Finding the share of K replaced by Na that gives K3TaNb2O9 (Amm2) a chosen volume per atom

We want the share of K replaced by Na that brings the volume per atom of K3TaNb2O9 (Amm2) to 13.18 Å³. A deviation of up to 0.02 Å³ is accepted. The runs use MACE-MPA-0+D3(BJ), in MACE 0.3.16. Runs are only possible at 0, 33.3, 66.7 and 100 %.

We start at 66.7 %. The result is 12.86 Å³. That is too low. One run cannot show which way to go, so we try a second setting, at 0 %. It gives 13.18 Å³. This meets the target of 13.18 Å³. We stop here.